# Density of C (P6_3/mmc) as a function of biaxial strain in the (0001) plane

The aim is to find the biaxial strain in the (0001) plane at which C (P6_3/mmc) has a density of 3.381 g/cm³, within 0.010 g/cm³. Method: MACE-MPA-0 in MACE. Runs are possible only at the following settings: -2, -1, 0, +1 and +2 %.

First run: 0 %, result 3.449 g/cm³.

The current value is too high. It is known that stretching a crystal usually lowers its density. This points to +2 %, and the run there gives 3.315 g/cm³.

A linear estimate from the last two runs puts the target near +1.0 %. The closest setting, +1 %, gives 3.381 g/cm³.

This is within the tolerance of the target, so the search ends.